Among 14 crystals of three elements, we look for one whose mean nearest-neighbour distance comes to 2.74 Å, with a tolerance of 0.05 Å. We compute the mean nearest-neighbour distance candidate by candidate, using PBEsol in the unnamed code.

We already know the mean atomic mass of all candidates, as the following table shows.

| candidate | structure | mean atomic mass (u) |
|---|---|---|
| TaIrO4 | Pmn2_1 | 72.86 |
| TlIr2Ge2 | P-3m1 | 146.82 |
| NiCu2Ir | Cm | 94.50 |
| BaMgGa | P4/nmm | 77.12 |
| SrZr3O6 | P4/mmm | 45.73 |
| MnCo2Sb | Heusler | 73.64 |
| AlCuW | Imma | 91.46 |
| K2OsBr6 | Fm-3m | 83.09 |
| YHO2 | Pmn2_1 | 30.48 |
| Ta2Al3Rh | P6_3/mmc | 90.96 |
| CaAgP | P-62m | 59.64 |
| Lu3YO6 | Cm | 70.98 |
| BaMgIn3 | I-4m2 | 101.22 |
| HfSiO4 | C2 | 45.10 |

The choice follows a trend from earlier results. In crystals of three elements, the mean nearest-neighbour distance is mostly larger when the mean atomic mass is higher.

For the first candidate, BaMgGa, we obtain 3.07 Å. Because the result is too high, we move to a lower mean atomic mass and choose CaAgP (59.64 u). Its result is 2.72 Å. The search stops here, after two runs, because this crystal meets the target closely enough.